We want to find the biaxial strain in the (0001) plane at which Zn6Te3SeS2 (P31m) has a strain normal to the plane of 1.6 %, with a tolerance of 0.2 %. To do this, we run Stillinger-Weber calculations in LAMMPS at several settings. Runs were not possible at arbitrary settings. We could use -1.6, -0.8, +0.8 and +1.6 % and no others.

The first run, at +1.6 %, gives -1.4 %.

The result so far is too low. Since a crystal that is stretched in a plane usually gets thinner across it, the next setting should lie on the side that corrects this, so we ran -0.8 %, which gave 0.8 %.

Drawing a straight line through the last two results, we expect the target near -1.67 %. We take the closest setting we can, -1.6 %, and get 1.6 %.

That is close enough to the target of 1.6 %, and no further runs were needed. In total the search took three runs.

The next table gathers the runs from this section in the sequence in which they were done.

```
strain (%)  normal strain (%)
1.6                      -1.4
-0.8                      0.8
-1.6                      1.6
```